**Which of the crystals of space group Cm that contain oxygen has the wanted minimum direct gap**

Which of 16 crystals of space group Cm that contain oxygen has a minimum direct gap of 0.880 eV, within 0.100 eV? The minimum direct gap is calculated with PBE in the unnamed plane-wave code, one candidate at a time.

The formation energy of the candidates, from earlier calculations, is as follows.

| candidate | formation energy (eV/atom) |
|---|---|
| Zn4CdSnO6 | -1.227 |
| CaZn4CdO6 | -1.545 |
| Y2TaNO8 | -2.129 |
| Ba4Cu2Se3O3 | -1.575 |
| ScGa3O6 | -2.169 |
| Ca2ZnCdO4 | -2.005 |
| Ba4Cu2S3O3 | -1.638 |
| La2TaPO8 | -2.836 |
| Y2GeSnO7 | -2.512 |
| Zn6Al3GaO12 | -1.921 |
| Y2TaPO8 | -2.834 |
| Y2TaAsO8 | -2.659 |
| Y2SiGeO7 | -2.902 |
| HfSiGeSnO8 | -2.218 |
| ZnSiO3 | -1.948 |
| Sc2GaInO6 | -2.509 |

The choice is guided by earlier results for crystals of space group Cm that contain oxygen, in which a higher formation energy mostly comes with a smaller minimum direct gap. We begin with Y2GeSnO7. Its minimum direct gap comes out as 3.381 eV. Too high. A higher formation energy should help, so the next candidate is CaZn4CdO6, with a formation energy of -1.545 eV/atom. It gives 0.883 eV. The search is therefore complete after two runs, and this crystal is the answer.